### Picking one of the crystals that contain oxygen by its Young's modulus

Among 13 crystals that contain oxygen, find one with a Young's modulus of 48.38 GPa (tolerance 8.00 GPa). Calculations: PBEsol in VASP, one candidate per run.

Here are the candidates with their formation energy, taken from earlier calculations:

| candidate | structure | formation energy (eV/atom) |
|---|---|---|
| ZrNbO4 | P-4m2 | -2.9908 |
| La2MnCdO6 | R-3 | -2.5697 |
| CaTaNO2 | P4/mmm | -2.3808 |
| Cs2Ge2O3 | R-3m | -1.4674 |
| BaW2PbO8 | I-4 | -2.3056 |
| VIn2PO8 | Amm2 | -2.1046 |
| CsPTeH2O3 | Cm | -1.4499 |
| SrZrSeO2 | P4/mmm | -2.6026 |
| ZrW2O8 | C2/m | -2.5143 |
| Zr4Zn3SnO12 | Im-3 | -2.5776 |
| ScZn2Al3O8 | R-3m | -2.7694 |
| Mg2SiSnO6 | Cm | -2.3953 |
| SrCaNb2O6 | Fm-3m | -2.9185 |

Going by past results for crystals that contain oxygen, those with a higher formation energy mostly show a lower Young's modulus, and the candidate is chosen accordingly.

First candidate La2MnCdO6, result 101.29 GPa. Above the target. A higher formation energy is tried with CaTaNO2 (-2.3808 eV/atom), which gives 306.97 GPa. That went against the rule of thumb: CaTaNO2 is further from the target, so more than the formation energy matters. Since the value is too high, the next candidate is CsPTeH2O3, whose formation energy is higher (-1.4499 eV/atom). Result: 28.17 GPa. Joining the last two results by a straight line, the target falls at a formation energy of about -1.5174 eV/atom. Next is Cs2Ge2O3, at -1.4674 eV/atom: 50.81 GPa. This crystal fits, so the search stops.